The task was to determine at which share of As replaced by Sb Ga2In3As2P3 (Cm) has a lattice parameter a of 7.42 Å to within 0.01 Å. I answered it with PBE runs in CP2K. The available settings are limited to 0, 25, 50 and 100 %, and I have no runs at any other value.

I began with a run at 0 %, which gave 7.19 Å.

Because the first result was too low at the extreme setting, only one side of the range is left to search. I took 25 % next and obtained 7.28 Å.

From a straight line through the last two runs I expected the target near 64 %. The run at 50 %, the nearest setting, gave 7.33 Å.

A straight line through the last two runs reaches the target at about 95 %. The nearest available setting is 100 %, which gave 7.42 Å.

The result lies within the tolerance of the target, so no further runs are needed.